Tuning the in-plane stress of NbMoN2 (P6_3/mmc) by biaxial strain in the (0001) plane

This section determines the biaxial strain in the (0001) plane for which NbMoN2 (P6_3/mmc) has an in-plane stress of -22.0 GPa, with a tolerance of 2.0 GPa. The calculations were done with UPET at the PET-OMAD-S level. Settings other than -3, -1.5, +1.5 and +3 % cannot be run.

The search starts at -1.5 %, with a result of -10.2 GPa. So far the value is too high. It is known that more stretching needs more tensile stress. The next setting is therefore -3 %, which gives -22.6 GPa. This is within the tolerance, and the search ends.